Which of 13 point defects in crystals that contain sulfur has a change in volume per atom of −1.31 %, within 0.10 %? Each candidate is calculated in turn. The calculations use PBE+D3(BJ) in VASP 6.6.1.

For each candidate, the distance to the site's neighbours is known from previous calculations. The table collects these values.

<table>
<tr><th>candidate</th><th>crystal structure</th><th>defect</th><th>mean distance to neighbours (Å)</th></tr>
<tr><td>VMo3Te2S6</td><td>P3m1</td><td>P-doped, cell of 36 atoms</td><td>2.4314</td></tr>
<tr><td>Zr2Pt3Se8S2</td><td>P-3m1</td><td>Br-doped, cell of 45 atoms</td><td>2.8357</td></tr>
<tr><td>ReMoTe2S2</td><td>P3m1</td><td>Sb-doped, cell of 24 atoms</td><td>2.8009</td></tr>
<tr><td>WMo3Te4S4</td><td>Pm</td><td>25% P</td><td>2.4136</td></tr>
<tr><td>TaMo3S8</td><td>Imm2</td><td>6.25% Sb</td><td>2.7607</td></tr>
<tr><td>Pt4Te4Se3S</td><td>P3m1</td><td>25% As</td><td>2.5392</td></tr>
<tr><td>Mo2TeSe2S</td><td>P3m1</td><td>25% As</td><td>2.5603</td></tr>
<tr><td>NbMo3S8</td><td>Pmm2</td><td>Bi-doped, cell of 24 atoms</td><td>2.6381</td></tr>
<tr><td>Mo4Te3Se2S3</td><td>P3m1</td><td>Sb-doped, cell of 36 atoms</td><td>2.7685</td></tr>
<tr><td>WSeS</td><td>P3m1</td><td>Ta-doped, cell of 36 atoms</td><td>2.4467</td></tr>
<tr><td>VW2MoS8</td><td>P3m1</td><td>3.12% Sb</td><td>2.7667</td></tr>
<tr><td>ZrHfS4</td><td>C2/m</td><td>Nb-doped, cell of 36 atoms</td><td>2.4800</td></tr>
<tr><td>TiPtS4</td><td>P-3m1</td><td>In-doped, cell of 24 atoms</td><td>2.5836</td></tr>
</table>

Among point defects in crystals that contain sulfur, a larger distance to the site's neighbours mostly goes with a larger change in volume per atom. Earlier results show this. The choice of candidate follows from it.

The opening candidate is Sb-doped ReMoTe2S2, with a result of −0.15 %.

The result is too high. Next comes TaMo3S8 with 6.25% Sb, with a smaller distance to the site's neighbours of 2.7607 Å. Its value is 1.13 %.

Against the rule of thumb, TaMo3S8 with 6.25% Sb moved the value away from the target. The distance to the site's neighbours does not settle everything. The search carries on. To bring the value down, I go to a crystal with a smaller distance to the site's neighbours: Mo2TeSe2S with 25% As (2.5603 Å). It gives −1.36 %.

This crystal is the one sought. The search ends.